The task is to find the biaxial strain in its plane that brings the ionisation energy of BiSbTe3 (single layer) to 5.211 eV, within 0.008 eV. Each run is a PBEsol calculation in VASP. Runs are available only at 0, +0.8, +1.6 and +2.4 %.

We begin at 0 %. The result is 5.102 eV. The search starts at the edge of the range of settings. That first value is already too low. So every remaining candidate lies on one side. Next comes +0.8 %. The result is 5.155 eV. Draw a straight line through the last two results. It meets the target near +1.65 %. We run the nearest setting, +1.6 %, and get 5.213 eV. That result is close enough to the target of 5.211 eV. The search stops here.

The table lists every run described above, in the order in which it was made.

```
strain (%)  ionisation energy (eV)
0                            5.102
0.8                          5.155
1.6                          5.213
```